Which of 13 crystals of two elements has a mean nearest-neighbour distance of 2.2861 Å, within 0.0600 Å, was determined by calculating the mean nearest-neighbour distance of the candidates one by one with RPBE in GPAW 26.7.0. The mean atomic mass of each candidate, which is already known, is listed in the following table.

```
candidate	mean atomic mass (u)
InSb (P4/mmm)	118
GaN (wurtzite)	42
SiC (wurtzite)	20
ZrO2 (P4_2/nmc)	41
Y2O3 (R-3c)	45
CaC2 (I4/mmm)	21
TiRu (CsCl type)	74
SiGe3 (P3m1)	61
Li3Sb (P6_3/mmc)	36
LaBi (rock salt)	174
SnC (zinc blende)	65
TiGe (P6_3/mmc)	60
TaGe (zinc blende)	127
```

For crystals of two elements, earlier results indicate that the mean nearest-neighbour distance is mostly larger when the mean atomic mass is higher. This relation was applied in selecting the candidates. Initially, ZrO2 was calculated, and its mean nearest-neighbour distance was found to be 2.0748 Å. The value being below the target, the next candidate was TiGe, which has a higher mean atomic mass (60 u). It gave 2.5499 Å. Fitting a straight line to the last two results pointed to a mean atomic mass of about 49 u. Next was Y2O3, with 45 u, the nearest available. Result: 2.2569 Å. With this value, the crystal sought was found, and no further candidates were examined.